Our target is a volume per atom of 17.608 Å³, with a tolerance of 1.000 Å³. The candidates are 13 crystals that contain rubidium. We compute their volumes per atom one by one with PBE+D3 in CP2K.

The mean atomic mass of each candidate is already known. It is listed below.

\begin{tabular}{lrr}
\hline
candidate & structure & mean atomic mass (u) \\
\hline
CsRbIn2BrCl5 & Imm2 & 70.5 \\
Rb2SnCl6 & Fm-3m & 55.8 \\
CsRbCl2 & R-3m & 72.3 \\
CsRbF2 & R-3m & 64.1 \\
RbNa3F4 & Cmmm & 28.8 \\
RbPbI3 & cubic perovskite & 134.7 \\
Rb2IBr & P4/mmm & 94.4 \\
RbCuTe & P4/nmm & 92.2 \\
RbC8 & P6/mmm & 20.2 \\
Rb2SnBr6 & Fm-3m & 85.5 \\
RbCu4S3 & P4/mmm & 54.5 \\
Rb6BiAs & P4/mmm & 99.6 \\
RbNa3F4 & Imma & 28.8 \\
\hline
\end{tabular}

Among crystals that contain rubidium, a higher mean atomic mass mostly goes with a larger volume per atom. This is known from earlier results. It helps us choose the next candidate.

The search begins with RbNa3F4 (Imma), which gives 16.535 Å³. This is too low. So we choose a crystal with a higher mean atomic mass: RbCu4S3, with 54.5 u. It gives 17.937 Å³. The tolerance is met. We have found the crystal after two runs.